This part of the work searches over biaxial strain in the (0001) plane for YAlO3 (R32) until its band gap matches 4.58 eV to within 0.04 eV, using PBEsol calculations in GPAW. We can carry out the calculations at -2, -1, 0, +1 and +2 %, and at no other settings.

Starting from 0 %, we get 4.18 eV.

Since the value is too low and one run can't show the direction, we checked -2 % as well, which gives 4.55 eV. This meets the target of 4.58 eV within the tolerance, and the search is finished.